I looked for the share of Al replaced by B at which AlN (wurtzite) has a volume per atom of 7.253 Å³, within 0.200 Å³. The runs used PET-OMAD-S in UPET. We can only run it at 0, 16.7, 66.7, 83.3 and 100 %.

At 0 %, the result was 10.466 Å³. My first run was at an end of the range. The value came out too high. That leaves settings on one side only, so I moved to 16.7 %. It gives 9.606 Å³. A linear estimate from the last two runs puts the target near 62 %. I used 66.7 %, the closest setting available. The result was 7.173 Å³. This lies within the tolerance of the target. The search took three runs.